What we want is the pressure at which NbSnPb2O6 (P4/mmm) has a volume per atom of 13.0 Å³, give or take 0.1 Å³. To find it, we run AM05 calculations in SIESTA. The runs available to us cover 0, 5, 10 and 15 GPa, and nothing in between.

The first run, at 5 GPa, gives 13.4 Å³.

With the value too high, and given that pressure lowers the volume per atom, the next setting to try is 15 GPa. It gives 12.7 Å³.

If the change were linear, the target would be at about 10.7 GPa. Nearest to that is 10 GPa, and the run there gives 13.0 Å³.

That is within the tolerance, so we stop.